### Finding the biaxial strain in the (001) plane at which Mn2AlAu (Pmmm) reaches a chosen density

The aim here is to find the biaxial strain in the (001) plane at which the density of Mn2AlAu (Pmmm) reaches 9.66 g/cm³, within 0.02 g/cm³. This is done with calculations using PBEsol in VASP. Only a fixed set of settings is available for the runs, namely -1.5, -0.75, 0, +0.75 and +1.5 %.

The search starts at 0 %, where the result is 9.85 g/cm³. The current result is too high. From physics it is known that stretching a crystal usually lowers its density. Following this, the next run used +1.5 % and gave 9.66 g/cm³. This meets the target: at +1.5 %, the value is 9.66 g/cm³, after two runs in total.